## Mean nearest-neighbour distance of Al2AsP (P3m1) as a function of thickness of a film with (11-20) faces

The thickness of a film with (11-20) faces is varied until the calculated mean nearest-neighbour distance of Al2AsP (P3m1) comes within 0.0020 Å of 2.3711 Å. All runs use PBEsol in GPAW 26.7.0. The setting can take only the values 3.9, 7.9, 11.8 and 15.7 Å, and no others are available for calculation.

The first run, at 3.9 Å, gives 2.3324 Å. The value from the first run was too low, and that run already used an extreme setting. So the search can only go one way. 11.8 Å comes next and gives 2.3711 Å. This satisfies the tolerance. In total the search comprised two runs.